Here we search 13 crystals of space group C2/m for an effective hole mass of 0.709 mₑ, to within 0.090 mₑ. Each candidate is calculated in turn with r2SCAN, using the unnamed plane-wave code. Here is the minimum direct gap for each candidate, taken from earlier calculations.

| candidate | minimum direct gap (eV) |
|---|---|
| Y6AlInN8 | 1.258 |
| Ba2Nb2O7 | 4.824 |
| HfGeO4 | 4.527 |
| BaMg2Hg3O6 | 2.490 |
| HfCu2Se3 | 0.808 |
| Ca5SeS4 | 3.128 |
| Mg2Nb2O7 | 4.042 |
| AlGa2N3 | 1.505 |
| YAl4N5 | 2.720 |
| Sn2Te5 | 0.701 |
| Mg2V2O7 | 3.055 |
| Cs2CuAuO2 | 1.400 |
| Sc2AlN3 | 0.881 |

Among crystals of space group C2/m, a larger minimum direct gap has mostly gone with a larger effective hole mass in earlier results. That is used here to pick candidates.

1. Candidate one is Sc2AlN3, and it gives 0.354 mₑ.
2. That is too low, so a crystal with a larger minimum direct gap is next: Cs2CuAuO2, whose minimum direct gap is 1.400 eV. It gives 0.582 mₑ.
3. By a straight line through the two latest points, the target corresponds to a minimum direct gap of about 1.689 eV. We pick AlGa2N3, at 1.505 eV, and get 0.661 mₑ.

This is the crystal we were looking for, found after three runs.